### The pressure at which Si4SnC5 (I-4) reaches a target lattice parameter a

This entry records a search for the pressure that brings the lattice parameter a of Si4SnC5 (I-4) to 7.0750 Å, with a tolerance of 0.0070 Å. Each run uses GFN1-xTB in tblite 0.8.0. Runs can be carried out at 0, 3, 6 and 12 GPa, and nowhere in between.

The search begins at 0 GPa, which gives 7.1416 Å.

At this stage the result is too high. It is known that pressure usually shortens the lattice parameters, so the search moved to 3 GPa, which gave 7.1056 Å.

A straight line through the last two runs reaches the target at about 5.5 GPa. The nearest available setting is 6 GPa, which gives 7.0723 Å.

As this is within the tolerance around the target, the search ends.